Among 11 crystals that contain zinc, the one sought has a formation energy of -0.76 eV/atom, allowing 0.09 eV/atom. Its formation energy is obtained candidate by candidate with PBEsol in the unnamed code. Earlier calculations give the volume per atom of each candidate, as listed below.

```
candidate     structure  volume per atom (Å³)
Zn2Cd3O5         I4/mmm                 11.76
Mg2Zn2SiGeS8       C2/m                 18.94
ZnTe5              Pmna                 27.60
Sr2ZnWO6           I4/m                 12.34
Eu3Zn6AsP5         P31m                 19.13
ZnHgSe2          Pna2_1                 25.33
ThLaZn4            Pmma                 20.93
ZnFeO2           P4/mmm                  9.75
Ti2ZnCdO6            R3                 10.92
NaZnGe           P4/nmm                 19.87
Zn4AsPH2O10          P1                 11.16
```

Earlier results for crystals that contain zinc show that those with a larger volume per atom mostly have a higher formation energy. This guides the choice among the candidates.

1. For NaZnGe, the first candidate, the calculation gives -0.09 eV/atom.
2. With the result too high, Sr2ZnWO6 is chosen for its smaller volume per atom of 12.34 Å³. It returns -2.54 eV/atom.
3. The last two points, taken on a straight line, suggest a volume per atom of about 17.81 Å³. The best remaining match is Mg2Zn2SiGeS8, with 18.94 Å³, and its result is -0.72 eV/atom.

That value meets the target of -0.76 eV/atom, so this crystal is the one looked for.